For NiCu2Ag (I-4m2), we look for the strain along [110] under uniaxial stress at which the volume per atom equals 13.244 Å³ within a tolerance of 0.006 Å³. The answer is found by running EAM calculations in LAMMPS 22 Jul 2025 at several settings. Calculations in this data set can be run only at -2.4, -1.2, 0, +1.2 and +2.4 %, and no intermediate settings are available.

The initial run is made at 0 % and gives 13.318 Å³.

The result up to here was too high. Given that stretching a crystal usually gives it more volume, the appropriate next setting was -2.4 %, and it gave 13.244 Å³.

The result falls within the tolerance around the target 13.244 Å³, which ended the search after two runs.